Using PBE+D3(BJ) in GPAW, we looked for the biaxial strain in the (0001) plane at which the band gap of Mo4Se5S3 (P3m1) comes to 0.425 eV, allowing a deviation of 0.007 eV. Calculations are available only at -1.6, -0.8, 0, +0.8 and +1.6 %, so the answer is limited to these settings.

A first calculation at +1.6 % yields 0.345 eV. With the first run at an extreme setting giving too low a value, there was only one way to go, and 0 % was run next, giving 0.440 eV. Since the results at 0 % and +1.6 % bracket the target, the next run was at +0.8 %, in between. It gives 0.422 eV. This is within the tolerance, which ends the search after three runs. Interpolated between the calculated points, the value would be exactly 0.425 eV at around +0.667 %.